The aim is to find which of 14 crystals that contain titanium has a density of states near the Fermi level of 0.547 states/eV per atom to within 0.010 states/eV per atom. Candidates are taken one at a time and calculated with r2SCAN in the unnamed plane-wave code.

From earlier calculations, the mean nearest-neighbour distance of each candidate is already known. The values are listed below.

```
candidate,mean nearest-neighbour distance (Å)
TiMo3N4 (C2/m),2.140
MgTi6AlC2 (P4/mmm),2.267
TiAlCu (I4mm),2.594
TiNi2Pt (Heusler),2.554
HfTiCO (P4/mmm),2.206
TiGa (P4/mmm),2.794
Ti2IrSi2 (P4/mbm),2.461
TiAlBi2O6 (R-3),2.031
NaTiO2 (R3m),2.128
TiNi4Ge3 (Im-3m),2.533
Ti2Mo3 (R-3m),2.675
TiNiSi (P-62m),2.383
Ti4Al3 (P6/mmm),2.574
Ti2InW (P4/mmm),2.780
```

Among crystals that contain titanium, a larger mean nearest-neighbour distance mostly goes with a higher density of states near the Fermi level, according to earlier results. This guided which candidate to try next. We start with TiGa, which gives 0.612 states/eV per atom. To bring the value down, we take Ti2Mo3, which has a smaller mean nearest-neighbour distance (2.675 Å). This gives 0.946 states/eV per atom. The result for Ti2Mo3 moved away from the target, against the rule of thumb, so the mean nearest-neighbour distance is not all that counts. We continue the search. Since the value is too high, the next choice is TiAlBi2O6, with a smaller mean nearest-neighbour distance of 2.031 Å. Its result is 0.301 states/eV per atom. A linear estimate from the last two results gives a mean nearest-neighbour distance of about 2.277 Å. The closest remaining candidate is MgTi6AlC2, at 2.267 Å. It gives 0.546 states/eV per atom. This is the crystal we were looking for, so the search ends here.